**Finding the share of Zr replaced by Ti that gives ZrZnN2 (P3m1) a chosen mean nearest-neighbour distance**

We look for the share of Zr replaced by Ti at which the mean nearest-neighbour distance of ZrZnN2 (P3m1) reaches 2.0159 Å within 0.0040 Å, and answer this with PBEsol calculations in the unnamed code. Calculations are possible at 0, 33.3, 66.7 and 100 % and at no intermediate or further settings.

A first calculation at 0 % gives 2.0241 Å. A first result above the target at the outermost setting leaves only one direction open. The search therefore turns to 33.3 % and finds 2.0019 Å. The search ends without a match. Between 0 % and 33.3 % the results pass 2.0159 Å, but neither is close enough. The best of them is 0 %, which gives 2.0241 Å. Interpolating linearly between the two results gives roughly 12 % for the target.